The task was to find the biaxial strain in the (001) plane at which the mean nearest-neighbour distance of Zn3BiP (Pmm2) reached 2.5177 Å, within 0.0007 Å. This was determined with PBEsol calculations in VASP 6.6.1. Runs were restricted to 0, +0.8, +1.6 and +2.4 %.

The starting point was 0 %. The result was 2.5084 Å. It was known that stretching a crystal usually moves its atoms apart. As the current value was too low, the search moved to +1.6 %, which gave 2.5177 Å. This was within the tolerance, and the search ended after two runs.